The search covers 13 crystals that contain zinc. The goal is a band gap within 0.070 eV of 1.713 eV, computed with r2SCAN in the unnamed code for one candidate after another.

The mean nearest-neighbour distance of every candidate is known from earlier calculations and listed below.

| candidate | mean nearest-neighbour distance (Å) |
|---|---|
| ZnCd5Se6 (C2) | 2.6185 |
| Zn2SeO (P-4m2) | 2.1744 |
| ZnHg2SeS2 (P3m1) | 2.4833 |
| Zn4Hg2Te3Se3 (P3m1) | 2.5520 |
| SrZnRuO4 (I4mm) | 1.9616 |
| ZrZn2AuPd4 (R-3m) | 2.6934 |
| Zn2AlInO5 (P6_3/mmc) | 1.9474 |
| Mg2Zn3CdO6 (P31m) | 1.9788 |
| MgZn3O4 (Cm) | 1.9664 |
| La2ZnGaNi8 (P-6m2) | 2.5079 |
| ZnSnPF (P4/mmm) | 2.3501 |
| Zn3In3As2PTe3 (Cm) | 2.5036 |
| ZnGaAgSe3 (Cm) | 2.4452 |

Earlier results for crystals that contain zinc show that those with a larger mean nearest-neighbour distance mostly have a smaller band gap. This guides the choice.

The first calculation, for Zn2SeO, gives a band gap of 0.944 eV. This is too low, so the next candidate has a smaller mean nearest-neighbour distance: Zn2AlInO5, at 1.9474 Å. It gives 2.147 eV. By a linear estimate, the target corresponds to a mean nearest-neighbour distance of about 2.0293 Å. The next candidate is Mg2Zn3CdO6, nearest at 1.9788 Å, which gives 1.737 eV. This is the crystal the search was looking for. It took three runs.